Goal: a maximum zone-centre phonon frequency without LO shift of 797.1 cm⁻¹, with a tolerance of 20.0 cm⁻¹. Candidates: 10 crystals of space group P4/mmm. Method: PBEsol in VASP, one crystal per run. Known in advance, the mean atomic mass of each candidate is listed below:

| candidate | mean atomic mass (u) |
|---|---|
| Al5CuWMo | 59.8 |
| NaSn2BiO6 | 56.5 |
| CaZr2PbO6 | 52.6 |
| LiTlI2 | 116.3 |
| Y3Zn2Pd | 84.0 |
| ZrVGe2 | 71.9 |
| GaSnTe2 | 110.9 |
| Sc2CoSn | 66.9 |
| MnGa | 62.3 |
| Co5Pd | 66.8 |

For crystals of space group P4/mmm, a higher mean atomic mass has mostly come with a lower maximum zone-centre phonon frequency without LO shift in earlier results, and the choice uses this.

1. First up: MnGa. Result: 273.3 cm⁻¹.
2. The last result is below the target, so the search moves to a lower mean atomic mass. CaZr2PbO6, with 52.6 u, gives 788.1 cm⁻¹.

This is the crystal that was looked for.